The question addressed by these r2SCAN calculations in VASP is at which biaxial strain in the (100) plane the mean nearest-neighbour distance of TaWAs2 (Pmm2) equals 2.5462 Å, within a tolerance of 0.0020 Å. Only the settings -3.6, -2.4, -1.2 and 0 % were available for the runs.

At 0 %, the first calculation gives a value of 2.5790 Å.

At this point the result is too high. It is known that stretching a crystal usually moves its atoms apart. This points the search toward −1.2 %, where the value is 2.5632 Å.

From the last two runs, a linear estimate puts the target at about −2.5 %. The closest setting available is −2.4 %, and there the result is 2.5473 Å.

Since this falls within the tolerance, the search is finished.